The in-plane stress of ZnO (wurtzite) depends on the biaxial strain in the (10-10) plane, and the task is to find the setting at which it equals -2.033 GPa within 0.400 GPa. All calculations use PBEsol in VASP 6.6.1. The calculations are possible at the settings -2.4, -1.2, +1.2 and +2.4 % and at no others.

Starting at +2.4 %, the calculation returns 4.475 GPa.

So far the value is too high. Since more stretching needs more tensile stress, the next setting should lie on the side that corrects this, and -1.2 % was chosen. It gave -2.221 GPa.

This result lies close enough to the target, so no further runs are needed.